For GaAl3N4 (C2/m), the biaxial strain in the (001) plane is sought that brings the volume per atom to 10.138 Å³, within 0.030 Å³, using SevenNet-0+D3(BJ) calculations in SevenNet. The accessible settings are limited to -2, -1, 0, +1 and +2 %.

The first run, at 0 %, gives 10.005 Å³.

The value so far is too low. Since stretching a crystal usually gives it more volume, the next run uses +1 %, which gives 10.144 Å³.

This matches the target within the tolerance. The search ends here, after two runs.